Selecting among crystals that contain gallium by bulk modulus

Among 13 crystals that contain gallium, one is sought whose bulk modulus is 176.92 GPa, within 5.00 GPa. Each candidate is calculated in turn, using MACE-MPA-0 in MACE.

The following table collects known values. It lists the mean nearest-neighbour distance of each candidate, as found in earlier calculations.

\begin{tabular}{lrr}
\hline
candidate & structure & mean nearest-neighbour distance (Å) \\
\hline
Hf6GaPb & Pm-3 & 2.8145 \\
ScAl4Ga3N8 & Cm & 1.9240 \\
YScGaN3 & P3m1 & 2.2537 \\
AlGa8Ni6 & R-3 & 2.4436 \\
MgGa2Sb2 & R-3m & 2.7187 \\
V4AlGaB4 & Cmmm & 2.0507 \\
GaInCuO4 & Imma & 2.0432 \\
GaIn5As3P3 & Cm & 2.5497 \\
GaFe3N & Pm-3m & 2.0346 \\
AlGaSe3 & R-3c & 2.4272 \\
Ga3As2P & I-4m2 & 2.4404 \\
Ca3GaO & Pm-3m & 2.6034 \\
AlGa2As2N & Pm & 2.1965 \\
\hline
\end{tabular}

For crystals that contain gallium, a larger mean nearest-neighbour distance mostly goes with a lower bulk modulus. The search uses this as a guide.

The search starts with Ca3GaO. It gives 53.19 GPa. The result is too low. The next candidate is GaFe3N, with a smaller mean nearest-neighbour distance of 2.0346 Å. It gives 174.67 GPa. This is the crystal that was looked for. The search ends here.